For AlP (wurtzite), the pressure is sought at which the lattice parameter c comes to 6.4017 Å, with a tolerance of 0.0020 Å. Each run is a GFN1-xTB calculation in tblite. Calculations are available only at 0, 0.5, 1 and 1.5 GPa.

A first calculation at 0 GPa yields 6.4447 Å. It is known that pressure usually shortens the lattice parameters. Given a result that is too high, the search continued with 1 GPa, which gave 6.4151 Å. A straight line through the previous two results crosses the target at about 1.45 GPa. Taking the nearest available setting, 1.5 GPa, yields 6.4015 Å. The value falls within the tolerance, which ends the search after three runs.

Every run mentioned above appears in the following table, ordered as the runs were carried out.

```
pressure (GPa)   c (Å)
0               6.4447
1               6.4151
1.5             6.4015
```